**Looking through crystals of space group F-43m for a suitable Fermi velocity**

There are 10 crystals of space group F-43m to choose from, and the one wanted has a Fermi velocity of 9.97 ×10⁵ m/s, to within 0.09 ×10⁵ m/s. Its Fermi velocity is found by calculations with WC in Elk 10.4.9, done for one candidate after another. Before these calculations, the crystal structures were relaxed with PBEsol, which is another method.

The mean atomic mass of each candidate is already known and is listed in the table below.

| candidate | mean atomic mass (u) |
|---|---|
| Li2InPd | 58.78 |
| Li2GaPd | 47.51 |
| Li2AlPd | 36.82 |
| LiGaAgPt | 94.90 |
| LiGaInPt | 96.64 |
| LiGaAuPt | 117.18 |
| LiGaCdPt | 96.04 |
| LiAlAuPb | 109.52 |
| LiAlAgAu | 84.69 |
| Li2PdSb | 60.52 |

The choice of candidates was guided by a trend seen in earlier results for crystals of space group F-43m: those with a higher mean atomic mass mostly have a higher Fermi velocity.

The search starts with LiAlAuPb, which gives 9.09 ×10⁵ m/s. Since the result is below the target, a crystal with a higher mean atomic mass is chosen next. This is LiGaAuPt, whose mean atomic mass is 117.18 u, and it gives 10.03 ×10⁵ m/s. This is within the tolerance of the target, so this crystal is the one that was looked for.